Out of 11 crystals that contain niobium, which one has a mean nearest-neighbour distance of 2.3948 Å within 0.0200 Å? Candidates are calculated one at a time with PET-OMat-S in UPET to answer this. The table below gives the mean atomic mass of each candidate, which is already available.

<table>
<tr><th>candidate</th><th>structure</th><th>mean atomic mass (u)</th></tr>
<tr><td>Ta2NbC3</td><td>P-6m2</td><td>81.8</td></tr>
<tr><td>NbTl6AsSe8</td><td>P-43m</td><td>126.6</td></tr>
<tr><td>TaNb4W8Mo</td><td>Amm2</td><td>151.4</td></tr>
<tr><td>Nb2CrMoN2</td><td>P4mm</td><td>60.3</td></tr>
<tr><td>NbCoRuMo</td><td>Pmmm</td><td>87.2</td></tr>
<tr><td>NbMnP2</td><td>P-3m1</td><td>52.4</td></tr>
<tr><td>TaNb3Bi2As2</td><td>Pmm2</td><td>128.4</td></tr>
<tr><td>NbCr2AlS6</td><td>R3</td><td>41.6</td></tr>
<tr><td>TiNb6N7</td><td>R-3m</td><td>50.2</td></tr>
<tr><td>Ba3Nb2ZnO9</td><td>P-3m1</td><td>53.8</td></tr>
<tr><td>NbW2Si6</td><td>C2/m</td><td>69.9</td></tr>
</table>

Since earlier results for crystals that contain niobium show that a higher mean atomic mass mostly comes with a larger mean nearest-neighbour distance, that relation is used to decide which candidate to try.

The first candidate is NbCoRuMo, and its mean nearest-neighbour distance comes out at 2.6989 Å. The result is too high, so a crystal whose mean atomic mass is lower comes next. That is NbCr2AlS6 (41.6 u), which gives 2.3948 Å. This is the one we were after, which ends the search after two runs.